For Sr2ZrHfO6 (I4/m), which biaxial strain in the (001) plane gives a band gap of 5.75 eV, within 0.01 eV? I find out by running HSE06@PBE calculations in GPAW 26.7.0. Before these calculations, I relaxed the crystal structures with a different method, PBE. I can only run the calculations at -1.5, -1, -0.5 and 0 %, so the answer must be picked from these settings.

I begin with 0 %, which yields 5.65 eV. My first run already used a setting at one end of the range, and its value came out too low. That leaves only settings on one side, so I try -1 % next. It gives 5.71 eV. I fit a straight line to the last two runs and read off about -1.67 %. The run at -1.5 %, the nearest available setting, gives 5.74 eV. This is within the tolerance of the target, so I stop here after three runs.